Below, 11 crystals of space group C2 that contain carbon are examined one at a time until one has a shear modulus within 5.00 GPa of 44.60 GPa. Each shear modulus is calculated with PET-OMat-S in UPET 0.3.1.

Earlier calculations give the formation energy for every candidate, as shown in the following table.

```
candidate  formation energy (eV/atom)
ZrHf2CN2                        -1.58
Hf2Nb4B4C                       -0.58
Fe5NiC2                          0.04
Ta4Nb2CN2                       -0.80
NiPd5C2                          0.15
GeSnPb6C4                        1.17
Hf2Nb4C5                        -0.74
Ta3Nb3C5N                       -0.34
Ni5PdC2                          0.08
Mg3ZnC4N8                       -0.52
Ni3Pd3C2                         0.13
```

In earlier results for crystals of space group C2 that contain carbon, the shear modulus was mostly lower when the formation energy was higher. The next candidate is chosen with this in mind.

For the first candidate, Fe5NiC2, the shear modulus comes out as 74.15 GPa.

The result lies above the target, so the search moves to a higher formation energy. Ni3Pd3C2, at 0.13 eV/atom, gives 50.43 GPa.

Since the result exceeds the target, the next choice is NiPd5C2, whose formation energy of 0.15 eV/atom is higher. It yields 47.32 GPa.

The search therefore ends with this crystal.